Aim: among 10 crystals of space group P-6m2, find one with a maximum atomic spin moment of 3.3 μB, within 0.1 μB. Candidates are calculated one by one with PW91 in GPAW. The structures used here were first relaxed with PBE.

Known density of states near the Fermi level per candidate, taken from previous calculations:

| candidate | DOS within 0.2 eV of the Fermi level (states/eV per atom) |
|---|---|
| Ru4SiGe | 1.42 |
| CoNi2Pd | 1.27 |
| MnMoCS | 0.84 |
| Mn2CoCuGe2 | 0.71 |
| Mn2BiSb | 0.53 |
| Fe2CoPd | 1.26 |
| InCo4Ge | 1.73 |
| Fe2TeSe | 1.35 |
| BaV2PbSe6 | 0.78 |
| AlCo4Ge | 1.60 |

Earlier results for crystals of space group P-6m2 show that a higher density of states near the Fermi level mostly goes with a smaller maximum atomic spin moment. This guides the choice of the next candidate.

1. Run 1: CoNi2Pd. Result 1.8 μB.
2. Being below the target, this result points to a crystal with a lower density of states near the Fermi level. Mn2CoCuGe2, whose density of states near the Fermi level is 0.71 states/eV per atom, gives 2.8 μB.
3. A lower density of states near the Fermi level should raise the result. Candidate Mn2BiSb (0.53 states/eV per atom) gives 3.4 μB.

This crystal meets the target within tolerance, found after three runs. End of search.